## Finding the strain along [11-20] under uniaxial stress that gives ZrW2MoN4 (P3m1) a chosen density

At what strain along [11-20] under uniaxial stress does the density of ZrW2MoN4 (P3m1) reach 12.16 g/cm³, to within 0.01 g/cm³? We answer this with calculations using PBEsol in VASP. The choice is restricted to 0, +1, +2 and +3 %, since these are the only settings at which a run can be made.

At 0 %, the starting point, the result is 12.23 g/cm³.

So far the value is too high. Physics gives a clear hint here: stretching a crystal usually lowers its density. Following that hint, we move to +1 % and obtain 12.16 g/cm³.

This result lies within the tolerance, which completes the search.